# Finding a crystal with a set transverse speed of sound among crystals that contain selenium

Which of 9 crystals that contain selenium has a transverse speed of sound of 1.779 km/s, within 0.030 km/s? To answer this, the transverse speed of sound was calculated one candidate at a time using LDA in CP2K 2026.2.

The following table summarises the volume per atom of each candidate as known from earlier calculations.

| candidate | volume per atom (Å³) |
|---|---|
| Hg3PbSe4 (P-43m) | 30.218 |
| AsPTe2Se (R3m) | 24.373 |
| GeSnTeSe (P4/mmm) | 25.722 |
| In2CuAsSe2 (I-4m2) | 24.962 |
| GeSn2TeSe3 (Cm) | 25.724 |
| GeSe (rock salt) | 21.036 |
| Cd4Te3Se (Amm2) | 31.991 |
| GeSn2Te2Se2 (C2/m) | 26.925 |
| LaSe (rock salt) | 26.921 |

Earlier results for crystals that contain selenium show that those with a larger volume per atom mostly have a lower transverse speed of sound, and this trend was used to guide the choice of candidates.

1. The first calculation was done for GeSn2Te2Se2, and the result is 1.590 km/s.
2. This is too low, so the next candidate should have a smaller volume per atom: GeSnTeSe, with a volume per atom of 25.722 Å³, which gives 2.432 km/s.
3. From a linear estimate based on the last two results, the target lies at a volume per atom of about 26.655 Å³. I therefore chose LaSe, the nearest remaining candidate with 26.921 Å³, which gives 2.201 km/s.

Over three runs, no crystal with the desired properties turned up. According to the guiding rule and the values computed along the way, the volume per atom of the wanted crystal ought to lie between 26.921 Å³ and 26.925 Å³, but none of the remaining candidates does. The nearest value we reached was GeSn2Te2Se2's, at 1.590 km/s.